A search over the biaxial strain in the (10-10) plane for a desired volume per atom in Sc3Al3Ga5BN12 (P31m)

For Sc3Al3Ga5BN12 (P31m), the biaxial strain in the (10-10) plane is to be found at which the volume per atom equals 11.176 Å³ within 0.020 Å³. To this end, a series of calculations is performed in the unnamed code with r2SCAN. Runs were possible at -3, -2, -1 and 0 % only, and the discussion below is confined to these settings.

Beginning at 0 %, the first run returns 11.328 Å³. At -2 %, the calculation gives 11.056 Å³. This setting was selected because the preceding value was too high and because stretching a crystal usually gives it more volume. The straight line defined by the last two results crosses the target at roughly -1.1 %. The run at -1 %, the nearest setting, gives 11.187 Å³. The deviation from the target is within the tolerance. The search is accordingly complete after three runs.